Picking a crystal from crystals that contain tin by its minimum direct gap

One of 9 crystals that contain tin is wanted with a minimum direct gap of 1.040 eV, within 0.080 eV. Candidates are calculated one at a time with LDA, using GPAW 26.7.0. The structures themselves were not optimized in this step but had already been relaxed with PBEsol. The mean atomic mass of all candidates is already available and is shown below.

| candidate | structure | mean atomic mass (u) |
|---|---|---|
| Si3SnO8 | P2/m | 27.6 |
| KYSn2O6 | P4/mmm | 46.1 |
| Na2HgSnSe3S | Cm | 79.3 |
| ZrSnO4 | C2 | 45.7 |
| Na2MgSnSe3S | Cm | 57.2 |
| Ba2TiSnO6 | P4/mmm | 53.7 |
| ZrTiSnPbO6 | Pmm2 | 56.1 |
| Mg2ZrSnO6 | I4/m | 35.5 |
| ZrTiSnPbO6 | Imm2 | 56.1 |

The choice is guided by a trend seen in earlier results for crystals that contain tin: those with a higher mean atomic mass mostly have a smaller minimum direct gap. To start with, KYSn2O6 is calculated and gives 2.210 eV. The value lies above the target. A higher mean atomic mass is needed, and Na2MgSnSe3S, with 57.2 u, gives 0.994 eV. This result is close enough to the target of 1.040 eV, which makes this crystal the one sought.